In this part we want to find the shear strain between [001] and [110] at which the band gap of SiO2 (P4_12_12) reaches 5.589 eV, within 0.004 eV. To answer this we ran calculations with PBEsol in GPAW. Our choice was restricted to the settings we could actually run, which were 0, +1.5, +3 and +4.5 %.

At +1.5 %, the result is 5.577 eV.

This is too low, and one run cannot tell us which way to go, so we tried +3 % next. It gives 5.551 eV.

The last step went the wrong way, so we tried 0 %, on the other side. It gives 5.587 eV.

This is close enough to 5.589 eV, and we are done after three runs.